# Which of the films that contain aluminium reaches a chosen electron affinity

The task is to find, among 11 films that contain aluminium, a crystal with an electron affinity of 3.2 eV within 0.1 eV. We use HSE06@PBE in GPAW and treat the candidates one by one. We take the crystal structures from relaxations carried out beforehand with PBEsol. Previous calculations provide the band gap of all candidates, and the following table summarizes them.

| candidate | crystal structure | film | band gap (eV) |
|---|---|---|---|
| AlH3(010) | Pnnm | 11.0 Å | 3.973 |
| AlIn3P4(11-20) | P3m1 | 6.1 Å | 1.873 |
| AlP(10-10) | wurtzite | 6.7 Å | 2.592 |
| InAlSb2(110) | I-42d | 9.0 Å | 1.274 |
| Al3Ga5In2N10(11-20) | – | 8 Å, In at the surface | 2.518 |
| Al5B2N7(110) | – | 11 Å, B at the surface | 2.551 |
| Al2In2S5O(100) | C2 | 18.1 Å | 1.828 |
| AlGa2P3(100) | Imm2 | 3.9 Å | 2.789 |
| Al2O3(11-20) | R3m | 9.0 Å | 5.107 |
| Al2Ga4Sb3As3(11-20) | – | 8 Å, Sb at the surface | 1.043 |
| GaAlN2(11-20) | P3m1 | 7.9 Å | 3.413 |

The choice of the next candidate follows a trend seen in earlier results for films that contain aluminium: a larger band gap mostly comes with a smaller electron affinity.

1. The search starts with Al2O3(11-20). Its electron affinity is 2.9 eV.
2. We are below the target and move to AlH3(010), whose band gap of 3.973 eV is smaller. This gives 3.0 eV.
3. A straight line through the last two results puts the target at a band gap of about 1.705 eV. Among the remaining candidates, Al2In2S5O(100) comes nearest (1.828 eV), and it gives 4.5 eV.
4. Drawing a straight line through the two latest results, we expect the target at a band gap of roughly 3.687 eV. GaAlN2(11-20), with 3.413 eV, lies nearest among the rest. It yields 3.2 eV.

Here the result agrees with the target of 3.2 eV, which identifies this crystal as the one sought.